**The density of Ge3C (P-4m2) as a function of strain along [100] under uniaxial stress, with a search for a target value**

For Ge3C (P-4m2), I want the strain along [100] under uniaxial stress that puts the density at 5.407 g/cm³, within 0.005 g/cm³. The runs use PBE in GPAW 26.7.0. I can give results for -2, -1, 0, +1 and +2 % only, since these are the settings at which runs are possible.

At −2 %, the first result is 5.474 g/cm³. So far the result is too high, and stretching a crystal usually lowers its density. I therefore tried −1 % next and got 5.452 g/cm³.

A straight line through the last two runs reaches the target at about +1.0 %. The nearest available setting is +1 %, which gives 5.404 g/cm³. That is close enough to the target of 5.407 g/cm³, and the search ends here.